So here's the problem: of 11 films with (110) faces that contain chlorine, which one has an electron affinity of 1.8 eV, to within 0.1 eV? We'll compute the electron affinity one candidate at a time, with r2SCAN in GPAW 26.7.0. So before starting, here is the band gap of each candidate, as found in earlier calculations.

```
candidate,crystal structure,film,band gap (eV)
Rb2ICl(110),P4/mmm,14.6 Å,4.2
Li3ICl2(110),I4/mmm,5.5 Å,5.8
Cs2NaInCl6(110),Fm-3m,14.8 Å,3.5
SrCaPCl(110),P4/mmm,15.2 Å,1.0
CsTlICl(110),P4mm,13.7 Å,3.4
KCl(110),CsCl type,13.2 Å,5.1
Na3BrCl2(110),I4/mmm,5.7 Å,5.6
Rb2KCl3(110),–,"8 Å, Rb at the surface",5.0
CuCl(110),zinc blende,9.4 Å,1.4
CaBrCl(110),P2/m,7.1 Å,5.2
LiCl(110),rock salt,7.2 Å,5.9
```

So for films with (110) faces that contain chlorine, the earlier results suggest a rule: when the band gap is larger, the electron affinity is mostly smaller. We use that to pick candidates. We start with KCl(110), and its electron affinity comes out at 0.7 eV. The result is below the target, so we pick a crystal with a smaller band gap, namely CsTlICl(110) at 3.4 eV, and get 1.8 eV. With 1.8 eV, CsTlICl(110) is within the tolerance, and we can stop after two runs.